Search among crystals that contain nitrogen for a given longitudinal speed of sound

Among 11 crystals that contain nitrogen, one with a longitudinal speed of sound of 8.05 km/s, within 0.20 km/s, is sought. Each candidate gets its own PET-OMAD-S calculation in UPET 0.3.1.

Known mean atomic mass of each candidate:

```
candidate	mean atomic mass (u)
HfMoCN (P-3m1)	75.11
In2PN (R3m)	68.66
YSc2GaN4 (I4/mmm)	38.07
InBPN (R3m)	42.65
Zr5CN4 (C2/m)	52.42
Sc3Al2InN6 (P-1)	32.31
HfNb3CN3 (Pm-3m)	63.91
NbMo2CN2 (P-6m2)	54.14
NbZn2BiN4 (Pm)	61.08
HfSnN2 (Ima2)	81.30
Ti4NbN5 (Immm)	35.44
```

Guide for the choice: in earlier results for crystals that contain nitrogen, mean atomic mass and longitudinal speed of sound mostly move in opposite directions, a higher mean atomic mass with a lower longitudinal speed of sound.

1. Starting with InBPN: 6.48 km/s.
2. Since the value is too low, Sc3Al2InN6 is tried next for its lower mean atomic mass of 32.31 u. It gives 8.60 km/s.
3. Linear estimate from the last two results: a mean atomic mass of about 34.99 u. Next is Ti4NbN5 (35.44 u), the closest left, with 8.77 km/s.
4. For Ti4NbN5 the value moved away from the target, against the rule of thumb. The mean atomic mass alone does not decide, and the search continues. Since the value is too high, YSc2GaN4 is tried next for its higher mean atomic mass of 38.07 u. It gives 7.99 km/s.

The search ends here, with this crystal as the answer.